I am searching for the thickness of a film with (11-20) faces that brings the ionisation energy of ZnSnN2 (R3m) to 5.21 eV, within 0.01 eV. Each run is a PBE calculation in Quantum ESPRESSO. Runs are possible at 5.1, 6.8, 8.5 and 10.2 Å and at no other setting.

The first run, at 10.2 Å, gives 5.03 eV. My starting point was already at the end of the range, and the result there was too low. That leaves only one direction to go, so the next run was 6.8 Å, which gave 5.21 eV. That matches 5.21 eV within tolerance. Done.